Target: a band gap of 2.22 eV, within 0.20 eV. The candidates are 10 crystals of four elements. We run r2SCAN calculations in VASP, one crystal after another.

The table below shows the formation energy for each candidate. These values come from earlier calculations.

| candidate | structure | formation energy (eV/atom) |
|---|---|---|
| Ga4In2AsP5 | Cm | -0.4372 |
| GeSb2Te2S2 | I-4m2 | 0.0186 |
| Rb2KTaO8 | I-42m | -1.5934 |
| CsScPBr | R3m | -1.4709 |
| K6NbPSe8 | R3 | -1.1717 |
| BaSrCuO3 | Pmmm | -2.2513 |
| ZrHfSi3Ge | Cm | -0.5845 |
| Cd2GeSnAs4 | P1 | -0.1147 |
| CaHf2PbO6 | Amm2 | -3.2602 |
| ZnHg2PbSe4 | R3m | -0.3995 |

We pick candidates using earlier results for crystals of four elements. In that group, a higher formation energy mostly means a smaller band gap.

The search begins with Rb2KTaO8, which gives 3.80 eV. Too high. We move to a higher formation energy and try ZrHfSi3Ge (-0.5845 eV/atom). The result is 0.00 eV. From a linear estimate, the target sits at a formation energy of about -1.1739 eV/atom. K6NbPSe8 (-1.1717 eV/atom) is the closest candidate left. We get 2.24 eV. The result is close enough to the target. So this crystal is the one we wanted.